Band gap across crystals of space group P4/nmm that contain oxygen: looking for a match to the target

Using PBE in GPAW, the band gap was calculated for one candidate at a time, to find which of 11 crystals of space group P4/nmm that contain oxygen reaches 0.899 eV, within 0.100 eV. The table lists the formation energy of the candidates, as obtained in earlier calculations.

| candidate | formation energy (eV/atom) |
|---|---|
| WMoO6 | -2.04 |
| SrTiSnPbO6 | -2.21 |
| BaTiSnPbO6 | -2.21 |
| TaAsO5 | -1.95 |
| SrCuOF | -1.99 |
| BaNaZrBiO6 | -2.19 |
| MgZn2SiO5 | -2.06 |
| YClO | -3.11 |
| As2Te2O | -0.10 |
| AuPbOF | -0.75 |
| Cd3SiO5 | -1.61 |

Among crystals of space group P4/nmm that contain oxygen, a higher formation energy has mostly gone with a smaller band gap in earlier results, and the search uses this.

The first candidate is SrTiSnPbO6, whose band gap comes out at 1.893 eV. Too high, so we looked for a higher formation energy. The choice is Cd3SiO5, whose formation energy is -1.61 eV/atom, and the result is 0.952 eV. That matches the target of 0.899 eV, and the search ends with this crystal.